Let's find, for CsF (rock salt), the biaxial strain in the (001) plane at which the density is 4.49 g/cm³, allowing 0.02 g/cm³ either way. The calculations are done with rev-vdW-DF2 in CP2K. The runs available to us cover 0, +1.5, +3 and +4.5 %, and nothing in between.

We start at 0 % and get 4.55 g/cm³. Here is the reasoning. The value is too high, and stretching a crystal usually lowers its density. Following that, we pick +1.5 % and get 4.45 g/cm³. So the search ends without a hit. 0 % and +1.5 % are neighbours, and 4.49 g/cm³ falls between their results, but neither is within the tolerance. The closer one is +1.5 %, at 4.45 g/cm³. A straight line between the two reaches 4.49 g/cm³ at about +0.9 %.